Screening crystals that contain oxygen for a set formation energy

The task: find, among 11 crystals that contain oxygen, a crystal whose formation energy comes within 0.0400 eV/atom of -1.8977 eV/atom. VASP 6.6.1 computes one candidate after the other with PBE+D3.

The following table collects the volume per atom of each candidate, as known from earlier calculations.

| candidate | structure | volume per atom (Å³) |
|---|---|---|
| Ba2SnPbO6 | P4/mmm | 15.460 |
| MgZn2O3 | P3m1 | 12.143 |
| Mg3ZnO4 | Cmmm | 9.486 |
| MgZn2CdO4 | Amm2 | 13.819 |
| Na2TlAgO2 | I4mm | 17.861 |
| La2Cu2PbO6 | I4/mmm | 13.584 |
| Sr6SnPbO2 | P4/mmm | 27.193 |
| SbO2 | rutile | 13.781 |
| KNa2AgO2 | I4mm | 18.376 |
| Na2InAgO2 | I4mm | 17.416 |
| SbO2 | C2/c | 13.135 |

The search draws on a trend in earlier results for crystals that contain oxygen. Those with a larger volume per atom mostly show a higher formation energy.

First up is SbO2 (rutile), yielding -1.2657 eV/atom.

Too high. We turn to Mg3ZnO4, whose volume per atom is smaller at 9.486 Å³, and obtain -2.4606 eV/atom.

A linear estimate from the last two results points to a volume per atom near 11.509 Å³. The closest candidate left is MgZn2O3, at 12.143 Å³, which yields -1.8836 eV/atom.

This crystal fits the target, and the search finishes after three runs.